Identifying a crystal with a given band gap among crystals that contain oxygen

Among 10 crystals that contain oxygen, we look for a band gap of 3.297 eV, allowing a tolerance of 0.200 eV. The band gap is computed with LDA in CP2K 2026.2, one candidate at a time. The table below lists the mean nearest-neighbour distance of the candidates, as obtained in earlier calculations.

| candidate | mean nearest-neighbour distance (Å) |
|---|---|
| ScAlO3 (R32) | 1.9377 |
| YTi2AgO6 (I-42m) | 2.0198 |
| TiSnO4 (I4_1md) | 1.9488 |
| ZnPbO2 (Pmma) | 2.0583 |
| YAlCO (P6_3mc) | 1.9772 |
| La2Ti3Ag2O10 (I4/mmm) | 1.9796 |
| SiGeO4 (P-42_1m) | 1.7779 |
| Ge2SbPO (Cm) | 2.0674 |
| PNO (I2_12_12_1) | 1.5734 |
| Zn5CdS3O3 (P3m1) | 2.0616 |

Earlier results for crystals that contain oxygen show a tendency for the band gap to be smaller when the mean nearest-neighbour distance is larger. This is used to guide the selection. The first candidate is YAlCO, with a band gap of 1.323 eV. Since the result is too low, the next candidate should have a smaller mean nearest-neighbour distance. We choose SiGeO4, with 1.7779 Å, and obtain 3.349 eV. No further crystals need to be examined, since this one meets the target within the tolerance.